This section searches 11 films that contain selenium for one whose electron affinity equals 3.9 eV, allowing a deviation of 0.1 eV. Each candidate is calculated separately in VASP with r2SCAN. The following table lists the band gap of the candidates, taken from earlier calculations.

```
candidate,crystal structure,film,band gap (eV)
MgZnSe2(10-10),R-3m,4.4 Å,0.3
Al2Se3(010),Cc,13.4 Å,2.4
ZnHgTeSe(11-20),P3m1,10.8 Å,1.1
CaSe(001),rock salt,5.9 Å,2.9
Cd2TeSe(110),–,"9 Å, Te at the surface",1.6
MgPbSeS(11-20),P-6m2,5.9 Å,0.9
ZnSe(110),zinc blende,12.0 Å,2.3
Pb5Se2S3(11-20),R-3m,8.5 Å,1.5
In4CdP4Se(11-20),R3m,4.2 Å,2.1
PbSe(001),rock salt,9.2 Å,1.1
MgZnSeS(11-20),R3m,8.1 Å,3.1
```

As earlier results for films that contain selenium show, those with a larger band gap mostly have a smaller electron affinity, and this relationship informs the order in which candidates are examined.

The search begins with ZnHgTeSe(11-20), for which the calculation gives 4.4 eV. This value is too high, so a crystal with a larger band gap is considered next: In4CdP4Se(11-20), whose band gap is 2.1 eV. It gives 3.5 eV. Linear estimation from the two latest results indicates a band gap of about 1.7 eV. Of those remaining, Cd2TeSe(110) (1.6 eV) is the nearest, and it gives 3.9 eV. As this value is within the tolerance of the target, the search is concluded, and this crystal is the one sought.